**Exercise: setting the lattice thermal conductivity at 300 K of BaS (rock salt) by changing the pressure**

Here the task is to tune the pressure until the lattice thermal conductivity at 300 K of BaS (rock salt) is 10.1 W/(m K), within 0.3 W/(m K). The runs are done with PBEsol in Quantum ESPRESSO. The settings you can choose from are 0, 1.5, 3 and 6 GPa, and nothing in between can be run.

The first run, at 0 GPa, gives 7.3 W/(m K). With 1.5 GPa, the next run gives 8.4 W/(m K). This is the only direction left, because the first run used the last setting at one end of the range and its value was too low. The linear estimate from the last two runs is about 3.8 GPa. Of the available settings, 3 GPa is nearest. It gives 9.9 W/(m K). This is within the tolerance, so the search ends here.